The aim is to find the biaxial strain in the (001) plane at which Al2Ru (Fddd) attains a density of 6.341 g/cm³ (tolerance 0.010 g/cm³). Calculations with r2SCAN in VASP 6.6.1 are used to answer this. The runs were restricted to -3, -2, -1 and 0 %, and no other settings can be evaluated.

Starting at 0 %, the value obtained is 6.250 g/cm³. At this stage the result is too low. It is known that stretching a crystal usually lowers its density. The search therefore moves to -2 %, where the value is 6.444 g/cm³. From the last two runs, a linear estimate puts the target at approximately -0.9 %. The nearest setting that can be used is -1 %, which gives 6.346 g/cm³. The search is complete after three runs: -1 % gives 6.346 g/cm³, meeting the target.